Finding the pressure that gives TiSnS4 (Imma) the wanted change in volume per atom

For TiSnS4 (Imma), the task is to tune the pressure until the change in volume per atom is −4.428 % to within 0.300 %. The calculations were done with PBEsol in VASP. Only 1, 2, 3 and 4 GPa are available as settings for the runs, so intermediate values can't be checked directly.

The first run, at 4 GPa, gives −7.654 %. Since the first run used an extreme setting and its value was too low, the search can only move one way from there. The next run, with 2 GPa, gave −4.228 %. That's within the tolerance, so the search is done.